To find where the mean nearest-neighbour distance of IrO2 (rutile) comes to 1.9598 Å, within 0.0002 Å, we vary the thickness of a film with (100) faces and calculate each setting with PBE in GPAW 26.7.0. Each candidate setting must come from this list: 4.5, 6.8, 9.1 and 11.4 Å.

Starting at 9.1 Å, we get 1.9605 Å. We are above the target but cannot yet tell which way to move, so the next run uses 6.8 Å and returns 1.9599 Å. That is within the tolerance, so the search stops here.